The lattice parameter a of Ca (fcc) depends on the share of Ca replaced by Li. The setting at which it reaches 4.28 Å, within 0.06 Å, is located here by calculations with PBEsol in VASP 6.6.1. Calculations can be performed only at the following settings: 0, 25, 75 and 100 %.

Starting at 25 %, one obtains 5.25 Å. This is too high. Since a single run does not show in which direction to proceed, a second run is made at 0 %. It gives 5.46 Å. The last step went in the wrong direction, so the next run is made on the other side, at 75 %. It gives 4.74 Å. The direction was right, the distance too small. A run at 100 %, beyond the last setting, gives 4.31 Å. It agrees with the target of 4.28 Å within the tolerance, which concludes the search.